For Co (Pm-3m), the pressure depends on the volume per atom. This search finds the volume per atom that gives a pressure of 1.3 GPa, within 2.0 GPa. The calculations are done with BLYP in the unnamed code. Only the settings 10.996, 11.496, 11.995, 12.495 and 13.995 Å³ are available for runs.

Run one uses 13.995 Å³. It yields −13.6 GPa.

The current value is too low. It is known that a smaller volume means a higher pressure. The search therefore moves to 12.495 Å³, which gives 0.1 GPa. This meets the tolerance. The workflow ends the search.